The question for ScB2 (P6/mmm) is which pressure puts its lattice parameter a at 3.110 Å, allowing 0.003 Å either way. We find out with MACE-MPA-0 calculations in MACE. Calculations were possible only at 0, 3, 6 and 12 GPa.

At 0 GPa, the first calculation gives 3.131 Å. The value so far is too high. Since pressure usually shortens the lattice parameters, the next setting should lie on the side that corrects this, so we try 3 GPa, which gives 3.118 Å. From the last two runs, a linear estimate gives about 4.8 GPa. We take the nearest available setting, 6 GPa, and obtain 3.105 Å. The search ends without a match. The target of 3.110 Å falls between the results for the neighbouring settings 3 GPa and 6 GPa, but both miss it by more than the tolerance. Of the two, 6 GPa comes closest with 3.105 Å, and a straight line between them meets the target at about 4.8 GPa.